## The substitution energy across tin-doped crystals and the search for a match

The question here is which of 14 tin-doped crystals has a substitution energy of 4.500 eV to within 0.200 eV. We calculate the substitution energy candidate by candidate with PET-OMat-S, using UPET. The following table collects the change in volume per atom for each candidate, as obtained in earlier calculations.

```
candidate      crystal structure                      defect  change in volume (%)
AlGa2As3                    Imm2  Sn-doped, cell of 30 atoms                   1.9
BaSi2                     P4_332  Sn-doped, cell of 48 atoms                   1.3
Zr5Si3                  P6_3/mcm  Sn-doped, cell of 32 atoms                   1.5
Cu2Sb                     P4/nmm  Sn-doped, cell of 24 atoms                  −0.2
V5S4                        I4/m  Sn-doped, cell of 27 atoms                   4.9
AgP2                      P2_1/c  Sn-doped, cell of 24 atoms                   3.2
Al3In3SbAs3P2               P31m  Sn-doped, cell of 36 atoms                   1.6
Al4CoNi3                   Im-3m  Sn-doped, cell of 32 atoms                   2.1
PtSb2                       Pa-3  Sn-doped, cell of 24 atoms                   0.0
HfSiO4                  I4_1/amd  Sn-doped, cell of 36 atoms                   0.1
TaWMo2N4                   P-6m2  Sn-doped, cell of 32 atoms                   2.6
Be2SiGeP4                    I-4  Sn-doped, cell of 32 atoms                   2.4
TaMoN2                     P-3m1  Sn-doped, cell of 32 atoms                   2.4
AlNi2AuSb2                   R3m  Sn-doped, cell of 24 atoms                  −0.1
```

Among tin-doped crystals, a larger change in volume per atom has mostly gone together with a higher substitution energy in earlier results. This trend guides which candidate we try next.

Calculating Sn-doped BaSi2 first, we find a substitution energy of 0.010 eV. The value lies below the target, so we move to Sn-doped V5S4, whose larger change in volume per atom of 4.9 % should help. It gives 4.488 eV. This is close enough to 4.500 eV to satisfy the tolerance, and we take this crystal as the result.